### Finding the pressure at which LiLaRu2O6 (P4/mmm) reaches a target mean nearest-neighbour distance

Here is how I found the pressure at which LiLaRu2O6 (P4/mmm) has a mean nearest-neighbour distance of 2.0806 Å, to within 0.0030 Å. All runs were done with PBE in VASP. The settings open to us are 0, 5, 10 and 20 GPa, and no other values can be run.

At 0 GPa, the first calculation came out at 2.0984 Å. The value so far was too high, and since pressure usually brings the atoms closer together, the next setting had to lie on the side that corrects this. I chose 5 GPa, which gave 2.0804 Å. Since this lies within the tolerance, the search was complete after two runs.